Search over pressure for a chosen mean nearest-neighbour distance of Ti4Mo2CN (P-3m1)

I want the pressure at which Ti4Mo2CN (P-3m1) has a mean nearest-neighbour distance of 2.275 Å, to within 0.001 Å. The runs are PBE calculations in Quantum ESPRESSO. I can only run the calculations at 0, 2, 4 and 8 GPa.

At 0 GPa the first run gives 2.289 Å. The last result is too high, and pressure usually brings the atoms closer together. I therefore chose 2 GPa as the next setting. Result: 2.282 Å. Taking the last two points as a straight line puts the target at roughly 4.0 GPa, so I go to 4 GPa, the nearest setting. It gives 2.276 Å. This is close enough to 2.275 Å, and the search ends.